The search looks among 8 crystals of three elements for one with a maximum zone-centre phonon frequency without LO shift of 188 cm⁻¹, within 20 cm⁻¹. Candidates are calculated one by one with r2SCAN+D3(BJ) in the unnamed code. Below, each candidate is listed with its known mean atomic mass.

```
candidate	mean atomic mass (u)
Pt3Te5Se (R3)	144.7
C4S3Cl4 (P-1)	26.0
MgCdCl4 (C2/m)	46.4
ZrHf3S8 (P-3m1)	73.6
KNbO3 (R-3)	36.0
ZrHf2S6 (P-3m1)	71.2
LiCuS (half-Heusler)	34.2
GaInO3 (Cmc2_1)	46.5
```

Among crystals of three elements, a higher mean atomic mass has mostly gone with a lower maximum zone-centre phonon frequency without LO shift in earlier results. The search uses this to pick the next candidate. MgCdCl4 comes first and gives a maximum zone-centre phonon frequency without LO shift of 301 cm⁻¹. Since the value is above the target, GaInO3 is chosen for its higher mean atomic mass of 46.5 u. Its result is 725 cm⁻¹. Against expectation, GaInO3 gives a value further from the target. The mean atomic mass is not the whole story, and further candidates follow. Since the value is above the target, ZrHf3S8 is chosen for its higher mean atomic mass of 73.6 u. Its result is 336 cm⁻¹. The result exceeds the target. Pt3Te5Se, whose mean atomic mass is higher at 144.7 u, follows and gives 179 cm⁻¹. This crystal meets the target of 188 cm⁻¹, so the search stops here.